Runs with PBEsol in GPAW are used to determine the strain along [111] under uniaxial stress at which SrTiO3 (cubic perovskite) has a density of 5.153 g/cm³, within 0.008 g/cm³. Runs can be carried out at -4.5, -3, -1.5 and 0 %, and nowhere in between.

At 0 %, the first calculation gives 5.135 g/cm³. At this stage the result is too low. It is known that stretching a crystal usually lowers its density, so the search moved to -3 %, which gave 5.213 g/cm³. With the target between the values found at -3 % and 0 %, the next run is made at -1.5 %, giving 5.174 g/cm³. No available setting reaches 5.153 g/cm³ within the tolerance. The adjacent settings -1.5 % and 0 % give results on either side of it. Setting 0 % is the closer, with 5.135 g/cm³, and a linear estimate between the two gives about -0.7 %.

For reference, the runs are summarised here in the sequence in which they were made.

```
strain (%),density (g/cm³)
0,5.135
-3,5.213
-1.5,5.174
```